Here I determine the pressure at which BaTiO3 (cubic perovskite) reaches a volume per atom of 10.03 Å³, within 0.20 Å³, by calculation with PBE in the unnamed code. I can only carry out calculations at -2, -1, 0, 3, 7, 30, 50, 75 and 100 GPa and at no other setting.

I start at 0 GPa, which gives 12.99 Å³. 30 GPa is the next setting I try, because the value is too high and pressure lowers the volume per atom. It yields 11.34 Å³. A linear estimate from the last two runs puts the target at about 53.8 GPa. I use the nearest setting, 50 GPa, and obtain 10.66 Å³. The straight line through the last two runs crosses the target at about 68.5 GPa. I therefore calculate at 75 GPa, the nearest setting, which yields 10.03 Å³. This satisfies the tolerance, so no further run is needed.